Calculations with PET-OMAD-S in UPET are carried out at several settings of pressure in order to determine where the elastic constant C11 of AlN (wurtzite) reaches 437.71 GPa, within 4.00 GPa. The set of admissible settings is restricted to 0, 5, 10, 15 and 20 GPa.

An initial calculation at 20 GPa yields 451.66 GPa. With the first run placed at the limit of the range and its value above the target, the choice of direction is fixed. The workflow proceeds to 10 GPa, for which the result is 427.03 GPa. From the last two points, a linear estimate puts the target at roughly 14.3 GPa. Using 15 GPa, the nearest available setting, the calculation gives 438.97 GPa. The deviation from 437.71 GPa is within the tolerance. The search is therefore complete after three runs.